## Finding the thickness of a film with (11-20) faces that gives AlBN2 (P3m1) a chosen minimum direct gap

What thickness of a film with (11-20) faces brings the minimum direct gap of AlBN2 (P3m1) to 2.534 eV? We accept anything within 0.040 eV and find it with PW91 calculations in SIESTA. The geometry of each crystal comes from an earlier relaxation with PBE. The settings we can run are 4.3, 5.7, 7.2 and 8.6 Å, and those are the only ones available to us.

We begin at 8.6 Å, which gives 2.752 eV. Since the first run sat at one end of the range and its value was already too high, there is only one direction left to go. So we move to 5.7 Å, which gives 2.360 eV. Since the results at 5.7 Å and 8.6 Å fall on opposite sides of the target, we go to 7.2 Å, between the two. That gives 2.515 eV. That is within the tolerance, and the search stops after three runs.